For Cd3TeSeS (P3m1), the biaxial strain in the (0001) plane required for a volume per atom of 29.9 Å³ within 0.1 Å³ is located by successive PBEsol runs in VASP. Calculations are available only at the following settings: -1.5, 0, +1.5 and +3 %.

The first setting, -1.5 %, yields 28.4 Å³. The current value is too low. Since stretching a crystal usually gives it more volume, the next run uses +1.5 % and gives 29.4 Å³. Taking the last two results as linear gives about +3.0 % for the target. The nearest available setting is +3 %, with 29.9 Å³. This lies within the tolerance, and the search ends.

The following table gives each run described above, in the order in which it was made.

| strain (%) | volume per atom (Å³) |
|---|---|
| -1.5 | 28.4 |
| 1.5 | 29.4 |
| 3 | 29.9 |